For Sc2InN3 (P-3m1), the strain along [0001] under uniaxial stress is to be found at which the electronic permittivity comes to 8.38 ± 0.01. Each setting is calculated with r2SCAN+D3(BJ) in the unnamed code. The geometries come from a prior relaxation with r2SCAN, a method other than the one used for the properties. We can perform runs at -2, -1, 0, +1 and +2 %, but at no other settings.

Run 1 is made at −2 %. It gives 8.35.

At the outer end of the range, the first run fell short of the target. This leaves one direction open, and the protocol continues with −1 %. The value obtained there is 8.36.

A straight line through the last two runs reaches the target at about +1.0 %. The nearest available setting is +1 %, which gives 8.41.

Assuming a straight-line dependence through the last two runs, the target would be met at about −0.2 %. At 0 %, the nearest available setting, the result is 8.38.

That is within the tolerance, and no further run is needed.